For Mo2TeSeS2 (P3m1), the strain along [0001] under uniaxial stress is adjusted until the density comes to 6.25 g/cm³, within 0.01 g/cm³. The density is calculated with PET-MAD-S 1.6+D3(BJ) in UPET. Runs are available only at -2, -1, 0, +1 and +2 %.

At 0 %, the first run gives 6.36 g/cm³. The last result was too high. The next setting was chosen on the side indicated by a known effect. That effect is that stretching a crystal usually lowers its density. With +1 %, the value is 6.30 g/cm³.

From a straight line through the last two runs, the target lies at about +1.8 %. At +2 %, the nearest setting, the result is 6.25 g/cm³. No further runs are needed. The tolerance is met.